At which biaxial strain in the (100) plane does the band gap of BaTiO3 (Amm2) come to 2.40 eV, to within 0.03 eV? We answer this question with PBE calculations in Quantum ESPRESSO 7.5. The admissible settings for a run are -2.4, -1.2, 0, +1.2 and +2.4 %. No other values can be treated.

The calculation at +2.4 %, our starting point, gives 2.64 eV. The first run was made at the extreme setting, and the value obtained is too high. Only settings on one side remain, so +1.2 % is taken next. It gives 2.52 eV. A linear estimate from the last two results places the target near 0.0 %. We therefore run at 0 %, the nearest setting available, and obtain 2.39 eV. This agrees with the target within the tolerance, and the search concludes.